Among 12 crystals of three elements, we search for one whose volume per atom equals 24.70 Å³ to within 0.50 Å³. Each candidate is calculated in turn with CHGNet 0.3.0+D3(BJ) in the chgnet package.

The table below lists the mean atomic mass of each candidate, which is already known.

\begin{tabular}{lrr}
\hline
candidate & structure & mean atomic mass (u) \\
\hline
BiIO & P4/nmm & 117.3 \\
Ga2AsP & P3m1 & 61.3 \\
BaSnO3 & cubic perovskite & 60.8 \\
La4PdO8 & Cmmm & 60.8 \\
WSeS & R3m & 98.3 \\
BiIO & Pnma & 117.3 \\
Si2GeO6 & C2 & 25.0 \\
LaYO3 & P3m1 & 55.2 \\
NaBH4 & P4\_2/nmc & 6.3 \\
Zn2SeS & P-4m2 & 60.4 \\
WMoS4 & Pmmn & 68.0 \\
W2TeS3 & Pmc2\_1 & 98.6 \\
\hline
\end{tabular}

Within crystals of three elements, earlier results link a higher mean atomic mass to a larger volume per atom in most cases, which offers a guide for the search.

Starting with Ga2AsP, we obtain a volume per atom of 21.26 Å³.

As the value is too low, the next candidate should have a higher mean atomic mass. For WSeS, with 98.3 u, the calculation gives 18.49 Å³.

The result for WSeS moved away from the target, against the rule of thumb, so the mean atomic mass is evidently not all that matters. The search continues. Being below the target, this result leads us to BiIO (P4/nmm), which has a higher mean atomic mass of 117.3 u. The calculation returns 24.57 Å³.

This crystal is therefore the one being looked for, and the search stops.